This search looks for the biaxial strain in the (001) plane that brings the minimum direct gap of Zr3HfO8 (P-4m2) to 4.107 eV, within 0.020 eV, using PBE in CP2K 2026.2. Runs are possible only at 0, +0.75, +1.5 and +2.25 %.

Run one is at +0.75 % and gives 4.051 eV. The result lies below the target, so a second run at +2.25 % is needed to find the direction. It gives 3.781 eV. The last change moved away from the target, so 0 %, on the other side, is next and gives 4.105 eV. Target reached within the tolerance after three runs, so no further runs are needed.